The question: which of 12 crystals of space group R3m has a minimum direct gap of 3.3 eV, within 0.1 eV? The minimum direct gap is calculated with PBEsol in FLEUR, for one candidate at a time. The geometries come from an earlier relaxation with PBE. We start from the mean atomic mass, which is known for all candidates:

```
candidate  mean atomic mass (u)
RbScPBr                      60
CsGeBr3                      89
GaInP2                       62
NaScPBr                      45
CsScPBr                      72
CaBi2O4                      75
KScPBr                       49
KNbO3                        36
Al2SbAs                      63
MgCdS2                       50
Zn2TeSe                      84
GeSnTeSe                     99
```

Earlier results for crystals of space group R3m show a pattern. Those with a higher mean atomic mass mostly have a smaller minimum direct gap. This guides our choice.

1. Start with CsGeBr3. The calculated minimum direct gap is 1.4 eV.
2. This is below the target. Next comes MgCdS2, whose mean atomic mass is lower: 50 u. It gives 1.7 eV.
3. The result is below the target. We move to KNbO3, with a lower mean atomic mass of 36 u. Its result is 3.3 eV.

The search ends here. This crystal is the one.